Which strain along [1-100] under uniaxial stress gives HfNb2Mo3N6 (P3m1) the transverse strain I want

At which strain along [1-100] under uniaxial stress does the transverse strain of HfNb2Mo3N6 (P3m1) reach 0.351 %, within 0.080 %? I answered this with PBEsol calculations in VASP. I have -3, -1.5, +1.5 and +3 % to choose from when setting up runs, and nothing in between.

At +3 % the result is -0.753 %. The result so far is too low. Since a crystal that is stretched in one direction usually shrinks across it, I moved to -1.5 %, which gives 0.396 %.

This lies within the tolerance, which ends the search after two runs. If I interpolate between runs, the setting for exactly 0.351 % is about -1.32 %.